Using UPET 0.3.1 with PET-MAD-S 1.6, we search for the pressure giving Sr2Hf2TeO5 (I422) a lattice parameter c of 9.561 Å, within 0.008 Å. Any run has to use one of 0, 2, 4 and 6 GPa.

The first run, at 0 GPa, gives 9.723 Å. Next comes 2 GPa, chosen because pressure usually shortens the lattice parameters and the value so far is too high. This run gives 9.664 Å.

From a straight line through the two latest results, the target should lie near 5.5 GPa. The closest setting, 6 GPa, gives 9.561 Å. Since this falls within the tolerance, no further run is needed.